The goal is a Debye temperature of 189 K, within 10 K, among 12 crystals of space group P-6m2. We calculate candidates one by one with MACE-MPA-0 in MACE.

Previous calculations supply the mean nearest-neighbour distance for all candidates. We list them here.

```
candidate	mean nearest-neighbour distance (Å)
MgScAu6	2.93
Co4WMo3	2.60
Cr3WN4	2.06
Co7Si4	2.29
Sc2AlInO6	2.02
TaCo4Mo	2.48
InCo4Bi	2.49
Al2Ni3Cu	2.40
HfTiWC	2.37
LiInO2	2.12
Na3BrCl2	2.91
Nb2W3C2N3	2.19
```

Earlier results for crystals of space group P-6m2 suggest a rule of thumb. If the mean nearest-neighbour distance is larger, the Debye temperature is mostly lower, and this steers the search. The first candidate is InCo4Bi, and its Debye temperature comes out as 238 K. The result is too high. Next comes Co4WMo3, whose mean nearest-neighbour distance is larger at 2.60 Å, and it yields 305 K. Contrary to the rule of thumb, the value for Co4WMo3 lies further off, so the mean nearest-neighbour distance is not the whole story. Since the value is too high, we try Na3BrCl2, which has a larger mean nearest-neighbour distance (2.91 Å). It gives 204 K. We need a lower result, so we take MgScAu6, with a larger mean nearest-neighbour distance of 2.93 Å. The calculation gives 185 K. That makes this crystal the one we want, and we stop here.